At which biaxial strain in the (001) plane does the volume per atom of SiGe5N8 (Pm) reach 12.189 Å³, within 0.020 Å³? Calculations with PBEsol in GPAW answer this. Runs can be performed at -0.8, 0, +0.8 and +1.6 % and at no other setting.

First run: +1.6 %, with 12.425 Å³. So far the value is too high, and stretching a crystal usually gives it more volume. This points to +0.8 %, which gives 12.315 Å³. A straight line through the last two runs reaches the target at about −0.12 %. The nearest available setting, 0 %, gives 12.203 Å³. The target 12.189 Å³ is met within the tolerance, which ends the search after three runs.

The following table collects each run described, in chronological order.

| strain (%) | volume per atom (Å³) |
|---|---|
| 1.6 | 12.425 |
| 0.8 | 12.315 |
| 0 | 12.203 |